The task: find the biaxial strain in the (001) plane that gives Ba2SnPbO6 (P4/mmm) a mean nearest-neighbour distance of 2.2549 Å, within 0.0009 Å. We use PBEsol in GPAW. The available runs use -1, -0.5, 0, +0.5 and +1 %, and nothing lies in between.

At 0 %, the first calculation yields 2.2478 Å. The current result is too low. Since stretching a crystal usually moves its atoms apart, the next run moves to +0.5 %, which gives 2.2523 Å. From a straight line through the last two points, the target lies at about +0.79 %. The nearest setting, +1 %, gives 2.2569 Å. The target of 2.2549 Å lies between the results for +0.5 % and +1 %, two neighbouring settings, but neither result falls within the tolerance. The closest is +1 %, with 2.2569 Å. A straight line between the two results reaches the target at about +0.78 %.